Finding the pressure at which TiRuS4 (Cmmm) reaches a target mean nearest-neighbour distance

To locate the pressure at which TiRuS4 (Cmmm) attains a mean nearest-neighbour distance of 2.2797 Å within 0.0020 Å, we performed PBEsol calculations in Quantum ESPRESSO at several settings. Only the settings 0, 2.5, 5, 7.5 and 10 GPa are admissible in the runs, which means that the search proceeds over these values alone.

Starting at 0 GPa, we obtain 2.3267 Å. As the current result is too high and pressure usually brings the atoms closer together, the search continues on the side this indicates, with 2.5 GPa. That run gives 2.3131 Å. The linear estimate from the last two runs places the target at roughly 8.6 GPa, so the next run is made at 7.5 GPa, the nearest setting available. It gives 2.2890 Å. Fitting a straight line to the last two results suggests a setting of about 9.4 GPa. The run at 10 GPa, which is closest to this estimate, gives 2.2785 Å. The target of 2.2797 Å is thus met within the tolerance, which concludes the search.